At which biaxial strain in the (0001) plane does the maximum atomic spin moment of CoIr (R-3m) reach 1.42 μB, within 0.01 μB? I answer this with PBEsol calculations in VASP. Runs are available at -2.4, -1.6, -0.8 and 0 % and at no other settings.

My first run is at 0 %. It gives 1.45 μB. My first run used the setting at one end of the range, and its result came out too high. That leaves only settings on one side, so I ran -0.8 % next, which gives 1.42 μB. That is within the tolerance, so the search ends here.